## Screening crystals of space group I4/mmm by entropy at 298 K

Calculations in Quantum ESPRESSO with PBEsol give the entropy at 298 K of one candidate at a time. The search covers 10 crystals of space group I4/mmm. The target is 19.11 J/(K·mol of atoms), within 0.90 J/(K·mol of atoms).

We start from earlier calculations. They give the following volume per atom for the candidates.

```
candidate,volume per atom (Å³)
Cs2HgO2,27.48
LaIr2Si2,17.23
WSi2,13.35
BaRh2P2,19.23
LaRh2Si2,17.14
Al3Cu,14.72
ZrAu2,18.21
Rb2HgO2,23.95
Hf2TiN3,10.82
HfTi2C3,10.77
```

A rule from earlier results applies to crystals of space group I4/mmm. Those with a larger volume per atom mostly have a higher entropy at 298 K. So the volume per atom guides the choice. First up: Al3Cu, with an entropy at 298 K of 30.90 J/(K·mol of atoms). Too high. We move to a smaller volume per atom and pick HfTi2C3 (10.77 Å³). The result is 15.41 J/(K·mol of atoms). Next comes a linear estimate: a volume per atom of about 11.71 Å³. That points to Hf2TiN3, whose volume per atom is 10.82 Å³. It gives 20.22 J/(K·mol of atoms). The search ends here without a match. From the results so far and the rule behind the search, the wanted crystal should have a volume per atom between 10.77 Å³ and 10.82 Å³. None of the untried candidates falls in that range. The closest result came from Hf2TiN3, at 20.22 J/(K·mol of atoms).